A density of states near the Fermi level of 0.618 states/eV per atom, within 0.020 states/eV per atom, is looked for among 11 films that contain titanium. Candidates are calculated singly with PBEsol in the unnamed plane-wave code. For reference, mean nearest-neighbour distance is listed below for all candidates, taken from calculations made earlier.

```
candidate           crystal structure                    film  mean nearest-neighbour distance (Å)
Ti3CrN4(010)                     C2/m                   4.4 Å                                1.993
ZrTiSn2(100)                   Pmn2_1                   6.3 Å                                2.803
Ti3Al3Cu3Ir(11-20)                  –  8 Å, Ti at the surface                                2.461
Ti6Al5Ga(001)                    C2/m                  11.8 Å                                2.764
Ti3NbCN3(11-20)                   R3m                   7.6 Å                                2.027
TiB2(11-20)                    P6/mmm                   9.1 Å                                1.925
TiTaC(110)                       Imma                   8.7 Å                                2.103
TiNi2Pt2Mo(010)                    Cm                   4.1 Å                                2.457
TiIrO4(010)                      Cmmm                  12.9 Å                                1.933
Ti2SiC(010)                    Pmc2_1                   9.4 Å                                2.174
LiTi2O4(010)                     Imm2                   8.0 Å                                1.901
```

Earlier results for films that contain titanium show that those with a larger mean nearest-neighbour distance mostly have a higher density of states near the Fermi level. This was used to guide the choice of candidates.

Ti3NbCN3(11-20) is calculated first, and its density of states near the Fermi level comes out as 0.498 states/eV per atom.

The value lies below the target, and a candidate with a larger mean nearest-neighbour distance is taken: Ti2SiC(010) (2.174 Å), which gives 0.620 states/eV per atom.

This crystal is therefore the one that was sought, and the search ends after two runs.